Picking from crystals that contain cadmium by effective electron mass

The question now is which of 9 crystals that contain cadmium has an effective electron mass of 0.55 mₑ, to within 0.02 mₑ. I calculate the effective electron mass with PBEsol in Quantum ESPRESSO 7.5, one candidate at a time. From earlier calculations I already know the band gap of each candidate:

```
candidate     structure  band gap (eV)
Y3AlCdS7           P6_3            2.1
Zn6Cd2Se3S5        P3m1            0.8
MgZn2CdSe2S2         P2            1.5
ZnCd2HgS4         P-4m2            0.6
MgCdSnS3           P3m1            0.5
ZnCd3Se4             Pm            0.6
Mg2CdN2           P-3m1            0.5
BaCdFeH6          F-43m            1.5
MgAlGa3CdSe8        R3m            0.6
```

Among crystals that contain cadmium, a larger band gap has mostly gone with a larger effective electron mass in earlier results, so I let that steer the search.

1. Starting with ZnCd3Se4, I get 0.06 mₑ.
2. Since the value lies below the target, I choose a crystal with a larger band gap. This is MgZn2CdSe2S2 (1.5 eV), which gives 0.14 mₑ.
3. That is too low, so I turn to a crystal with a larger band gap: Y3AlCdS7, at 2.1 eV. It gives 0.55 mₑ.

That is within the tolerance, so this is the crystal I was looking for.